Using r2SCAN in GPAW, I searched for the pressure at which Au2S (Pn-3m) has a volume per atom of 24.28 Å³, to within 0.06 Å³. The available runs cover 0, 1, 2 and 4 GPa and nothing in between.

The run at 0 GPa comes out at 24.89 Å³. With the value too high, I used what is known from physics: pressure lowers the volume per atom. That pointed me to 1 GPa, and the run gave 24.58 Å³. The linear estimate from the last two points is 2.0 GPa. I take 2 GPa as the nearest available setting. It gives 24.29 Å³. That is within the tolerance, so I ended the search here after three runs.